### Searching over thickness of a film with (010) faces for a target density of states near the Fermi level in TaNbAl6 (C2/m)

Here we search for one setting. What thickness of a film with (010) faces brings the density of states near the Fermi level of TaNbAl6 (C2/m) to 0.65 states/eV per atom? We accept any result within 0.03 states/eV per atom. The runs use GPAW 26.7.0 with PBEsol. The answer must come from the settings we can actually run. Those are 3.8, 5.7, 7.7 and 9.6 Å, and only those.

Our starting point is 7.7 Å. There the value is 0.57 states/eV per atom. The value is below the target. With a single point we cannot yet see the direction. We try 3.8 Å. The result is 1.01 states/eV per atom. The runs at 3.8 Å and 7.7 Å sit on either side of the target. A setting between them is next: 5.7 Å. It gives 0.66 states/eV per atom. This is within the tolerance, and the search ends. In total we made three runs.